**Searching crystals that contain zinc for a target minimum direct gap**

Question: which of 10 crystals that contain zinc has a minimum direct gap of 1.081 eV, within 0.050 eV? The minimum direct gap is calculated one candidate at a time with AM05+U in VASP. Structures were relaxed beforehand with PBEsol.

Already available for all candidates is the mean atomic mass:

```
candidate  structure  mean atomic mass (u)
ZnCdCl4          I-4                    53
ZnS              R3m                    49
CdZnS2         P-4m2                    60
V2Zn2O7         C2/m                    31
CdZnS2            Cm                    60
CdZnS2          P3m1                    60
ZnTe             R3m                    96
ZnIn2Se4         I-4                    87
MgZn2O3         P3m1                    34
CdZnS2           R3m                    60
```

In earlier results for crystals that contain zinc, mean atomic mass and minimum direct gap mostly move in opposite directions: a higher mean atomic mass goes with a smaller minimum direct gap. The next candidate is chosen on that basis.

Starting with CdZnS2 (R3m): 1.555 eV. The result is too high. Moving to a higher mean atomic mass, ZnIn2Se4 at 87 u gives 1.071 eV. This crystal is the one that was looked for, and the search ends.